To find the share of Te replaced by Se that brings the density of Te (P3_121) to 6.2 g/cm³ (within 0.1 g/cm³), I ran a series of PBEsol calculations with VASP. Only the following settings are available for the runs: 0, 16.7, 50, 83.3 and 100 %.

At 0 % the result is 6.6 g/cm³. Too high on the first try, and that try was already at one end of the range. So the remaining candidates all lie on one side, and the next run uses 16.7 %, giving 6.5 g/cm³. The last step helped but fell short, so the next run goes further, to 50 %. The result is 6.1 g/cm³. That meets the target within the tolerance, and the search ends here.